### Matching a target minimum optical phonon frequency of SiTe2 (Ibam) through adjustment of the biaxial strain in the (001) plane

This section seeks the biaxial strain in the (001) plane for which SiTe2 (Ibam) attains a minimum optical phonon frequency of 44.18 cm⁻¹, allowing a deviation of 0.40 cm⁻¹. The minimum optical phonon frequency is calculated with rVV10 using the unnamed plane-wave code. Runs were possible at -1.5, -0.75, 0, +0.75 and +1.5 % only, and the discussion below is confined to these settings.

The search begins at -0.75 %, where the result is 48.75 cm⁻¹. Because the value is too high and one run does not show which way to move, a second setting, +0.75 %, is tried. The result there is 44.01 cm⁻¹. This lies within the tolerance, and the search therefore ends after two runs. Between the runs, interpolation gives about +0.696 % as the setting at which the value would be exactly 44.18 cm⁻¹.